The target is a minimum optical phonon frequency of 111 cm⁻¹, within 4 cm⁻¹, among 12 crystals that contain zinc. The minimum optical phonon frequency is obtained for one candidate at a time from r2SCAN calculations in the unnamed plane-wave code.

For each candidate, the volume per atom has been obtained in earlier calculations. These values are as follows.

```json
[
  {"candidate": "ZnCd2SeS2 (Imm2)", "volume per atom (Å³)": 24.388},
  {"candidate": "Zn5Cd2Te7 (R3m)", "volume per atom (Å³)": 30.419},
  {"candidate": "ZnCd5Se6 (P3m1)", "volume per atom (Å³)": 27.798},
  {"candidate": "Zn2GaPN4 (I-4)", "volume per atom (Å³)": 10.595},
  {"candidate": "ZnSnO3 (R32)", "volume per atom (Å³)": 11.370},
  {"candidate": "TiZn2GeO6 (R3)", "volume per atom (Å³)": 9.846},
  {"candidate": "Zn3HgSeS3 (P3m1)", "volume per atom (Å³)": 21.852},
  {"candidate": "ZnAgPt2 (P4/mmm)", "volume per atom (Å³)": 15.250},
  {"candidate": "Zn2GaAgSe4 (I-42m)", "volume per atom (Å³)": 23.765},
  {"candidate": "ZnCdTeSe (Pmm2)", "volume per atom (Å³)": 28.635},
  {"candidate": "V2Zn5Al (C222)", "volume per atom (Å³)": 14.586},
  {"candidate": "Zn2SeS (P-4m2)", "volume per atom (Å³)": 21.106}
]
```

Earlier results for crystals that contain zinc show that those with a larger volume per atom mostly have a lower minimum optical phonon frequency. This guides the choice of candidates.

A first calculation for Zn2SeS yields 82 cm⁻¹.

With the value too low, ZnAgPt2 is chosen next for its smaller volume per atom of 15.250 Å³. Its result is 69 cm⁻¹.

Against the rule of thumb, ZnAgPt2 lies further from the target than the previous candidate. The volume per atom alone therefore does not determine the result, and the search proceeds. As the value falls short of the target, the next candidate is chosen with a smaller volume per atom. This is TiZn2GeO6 (9.846 Å³), which yields 110 cm⁻¹.

Having reached the target after three runs, the search ends with this crystal.